This search asks which biaxial strain in its plane gives TaPtS4 (single layer) a work function of 5.16 eV, within 0.01 eV. The calculations are done with RPBE+SOC in GPAW 26.7.0. Before these calculations, all structures had been relaxed with PBE. Runs can be done at 0, +1.5, +3 and +4.5 %, but not at any setting in between or beyond.

At +4.5 %, the first result is 5.31 eV. The first run used the setting at one end of the range, and its value came out too high. That leaves only settings on one side, so the next run uses +3 %. It gives 5.24 eV.

A straight line through the last two runs reaches the target at about +1.3 %. The nearest available setting is +1.5 %, which gives 5.15 eV. That is close enough to the target of 5.16 eV, so the search ends after three runs.